Search over strain along [1-100] under uniaxial stress for a given volume per atom in HfSe2 (CdI2 type)

Calculations with rev-vdW-DF2 in VASP 6.6.1 serve to determine the strain along [1-100] under uniaxial stress at which HfSe2 (CdI2 type) reaches a volume per atom of 25.31 Å³, within 0.03 Å³. The accessible settings are limited to 0, +1.5, +3 and +4.5 %, and no intermediate values can be run.

The first run, at 0 %, gives 24.83 Å³. At this stage the value is too low. Given that stretching a crystal usually gives it more volume, +3 % is the setting to try next, and it gives 25.29 Å³. This meets the target of 25.31 Å³ within the tolerance, and no further runs are needed after two runs.